Search among crystals that contain nitrogen for a wanted minimum direct gap

The search covers 11 crystals that contain nitrogen. Sought: a minimum direct gap of 2.59 eV within 0.08 eV, calculated with PBE in SIESTA, one candidate per run. Structures: relaxed with PBEsol before these calculations.

Known in advance for all candidates: the mean atomic mass.

| candidate | structure | mean atomic mass (u) |
|---|---|---|
| Y2Al3N5 | R-3m | 32.9 |
| Sc5AlIn2N8 | P2 | 37.1 |
| ScAlGa2N4 | P-42m | 33.4 |
| Sc4InN5 | R-3m | 36.5 |
| Y3AlN4 | Cmmm | 43.7 |
| SrTaNO2 | Pmm2 | 62.9 |
| YInN2 | Cm | 57.9 |
| SrTaNO2 | Ama2 | 62.9 |
| Sc3Ga2N5 | C2/m | 34.4 |
| ScInN2 | Cmmm | 46.9 |
| AlBN2 | Pmc2_1 | 16.5 |

The choice of candidate relies on earlier results for crystals that contain nitrogen, in which a higher mean atomic mass mostly came with a smaller minimum direct gap.

First candidate: ScAlGa2N4, with a minimum direct gap of 3.05 eV. Since the value is above the target, Sc4InN5 follows, with its higher mean atomic mass of 36.5 u. It gives 1.40 eV. A linear estimate through the last two points gives a mean atomic mass of about 34.3 u. Candidate Sc3Ga2N5 (34.4 u) is nearest and gives 1.51 eV. No crystal found. The results and the search rule place the mean atomic mass of the wanted crystal between 33.4 u and 34.4 u. None of the remaining untried candidates lies in that interval. Nearest value: 3.05 eV, for ScAlGa2N4.